Protocol: the biaxial strain in the (0001) plane needed for a target Fermi velocity of ZrHf (WC type)

Aim: the biaxial strain in the (0001) plane that brings the Fermi velocity of ZrHf (WC type) to 3.887 ×10⁵ m/s, within 0.030 ×10⁵ m/s. Method: r2SCAN in VASP. I can run the calculations only at the following settings: -4.5, -3, -1.5 and 0 %.

I start at −1.5 %. The result is 3.726 ×10⁵ m/s. The value is below the target, and one run does not show the direction. A second run at −4.5 % gives 3.378 ×10⁵ m/s.

A straight line through the last two runs reaches the target at about −0.1 %. The nearest available setting is 0 %, which gives 3.881 ×10⁵ m/s. The run at 0 %, with 3.881 ×10⁵ m/s, meets the target of 3.887 ×10⁵ m/s. The search is finished after three runs.